## Mean nearest-neighbour distance of Ti2HgN2 (P4mm) as a function of pressure

For Ti2HgN2 (P4mm), the pressure is varied until the mean nearest-neighbour distance is within 0.0030 Å of 2.0024 Å. The runs use PBEsol in Quantum ESPRESSO 7.5. Results can be obtained for 0, 5, 10 and 15 GPa, and for no setting in between or beyond.

A first run at 0 GPa yields 2.0510 Å. The next run uses 5 GPa and gives 2.0213 Å. It was chosen because the value so far is too high and pressure usually brings the atoms closer together. From a straight line through the two latest points, the target lies at about 8.2 GPa. At 10 GPa, the nearest setting, the result is 2.0007 Å. This run is within the tolerance. No further settings are tried.